# Screening crystals of space group R3m for a chosen formation energy

The task is to find which of 8 crystals of space group R3m has a formation energy of -0.1518 eV/atom, within 0.0300 eV/atom. The formation energy is calculated for one candidate at a time, with vdW-DF-C09 in SIESTA 5.4.2.

Previous calculations provide the volume per atom of all candidates. The table below lists them.

| candidate | volume per atom (Å³) |
|---|---|
| BiSbTe2Se | 31.523 |
| Zr5AlSiC3 | 15.839 |
| Zn5SeS4 | 20.381 |
| In5As2P3 | 27.104 |
| GaSe | 24.405 |
| InSbTe2Se | 29.791 |
| CoPdSeO | 13.943 |
| InSb3Te6 | 31.977 |

For crystals of space group R3m, earlier results link volume per atom and formation energy. A higher value of one mostly comes with a higher value of the other. The choice of candidates follows this.

The search starts with GaSe. The result is -0.5872 eV/atom. The target is higher than this. A larger volume per atom is needed. InSb3Te6, with 31.977 Å³, yields -0.1699 eV/atom. The result matches the target of -0.1518 eV/atom within the tolerance. The search ends with this crystal.